This section records a search among 9 crystals of space group P4/mmm for one with a net spin moment per atom of 1.287 μB, within 0.050 μB. Each candidate was calculated in turn with SCAN in VASP. The crystal structures come from an earlier relaxation with PBEsol. Values of the density of states near the Fermi level from earlier calculations are available for all candidates. They are listed here.

```
candidate  DOS within 0.2 eV of the Fermi level (states/eV per atom)
Co3Cu                                                           0.64
Fe2PtRu                                                         1.23
MgCrO2                                                          0.23
TiNbO4                                                          0.58
MgCoO2                                                          0.33
Co3Pd                                                           0.62
La2NiGeO6                                                       0.03
La2MnSiO6                                                       0.26
Mn2ReSnC                                                        0.56
```

Among crystals of space group P4/mmm, earlier results show that those with a higher density of states near the Fermi level mostly have a larger net spin moment per atom. I used this to guide the choice.

For the first candidate, La2NiGeO6, the net spin moment per atom is 0.190 μB.

The result lies below the target, so the next candidate was Co3Cu, with a higher density of states near the Fermi level of 0.64 states/eV per atom. Its result is 1.313 μB.

This is the crystal sought, with a value that matches 1.287 μB within the tolerance.